### Screening crystals of space group Pa-3 by band gap

Among 8 crystals of space group Pa-3, I looked for one with a band gap of 2.3 eV, within 0.1 eV, calculating one at a time with AM05 in VASP 6.6.1.

The mean atomic mass was already known for every candidate, as listed below.

```
candidate  mean atomic mass (u)
MoTe2                     117.0
SnS2O6                     31.0
SnSe2O6                    41.4
GeN2                       33.5
NbTe2                     116.0
ReTe2                     147.1
SnTe2O6                    52.2
WTe2                      146.3
```

Among crystals of space group Pa-3, a higher mean atomic mass has mostly gone with a smaller band gap in earlier results. That steered which candidate I picked next.

The first candidate was MoTe2, and its band gap came out as 0.0 eV.

The value was below the target. Going to a lower mean atomic mass meant GeN2, at 33.5 u, which gave 2.3 eV.

That puts it within the tolerance, so I stopped the search with this crystal.